For Ta5Si3 (I4/mcm), we are looking for the biaxial strain in the (001) plane that gives a density of 12.814 g/cm³ within 0.030 g/cm³. Each run is a PBEsol calculation in VASP. We can carry out the calculations at 0, +0.8, +1.6 and +2.4 %, and at no other settings.

Starting from +0.8 %, we get 13.001 g/cm³. Our current value is too high, and stretching a crystal usually lowers its density. That tells us which side to search, so the next setting was +2.4 %, giving 12.743 g/cm³. A straight line through the last two runs reaches the target at about +1.96 %. The nearest setting we can use is +1.6 %, which gives 12.872 g/cm³. This search finds no suitable setting. The results for +1.6 % and +2.4 %, which are neighbours, enclose 12.814 g/cm³ without either falling inside the tolerance. +1.6 % gets closest, with 12.872 g/cm³, and a linear interpolation suggests about +1.96 % would be needed.